# Which of the crystals of space group P4/mmm reaches a wanted density

Which of 12 crystals of space group P4/mmm has a density of 7.04 g/cm³, within 0.20 g/cm³? I calculate the density with SevenNet-0 in SevenNet 0.13.0, one candidate at a time. The table gives the known mean atomic mass of each candidate.

\begin{tabular}{lr}
\hline
candidate & mean atomic mass (u) \\
\hline
Ca2ZrTiO6 & 31.52 \\
SrTiSnPbO6 & 55.74 \\
La2LuAlO6 & 57.58 \\
NbCo2Pt & 101.46 \\
KHf2BiO6 & 70.11 \\
LaYGa2O6 & 46.33 \\
Ba2ZrTiO6 & 50.97 \\
Li2ICl & 44.06 \\
Sr2ZrTiO6 & 41.03 \\
YPbPS & 89.78 \\
Ca2NbBiO6 & 47.80 \\
MnInNi2 & 71.79 \\
\hline
\end{tabular}

My choice was guided by earlier results for crystals of space group P4/mmm. In these, a higher mean atomic mass mostly comes with a higher density.

1. KHf2BiO6 comes first, and its density is 8.30 g/cm³.
2. To bring the value down, I pick La2LuAlO6, with a lower mean atomic mass (57.58 u), and get 7.31 g/cm³.
3. A straight line through the last two results puts the target at a mean atomic mass of about 54.16 u. Of the remaining candidates, SrTiSnPbO6 comes nearest (55.74 u), and it gives 7.02 g/cm³.

This crystal meets the target of 7.04 g/cm³, which ends the search.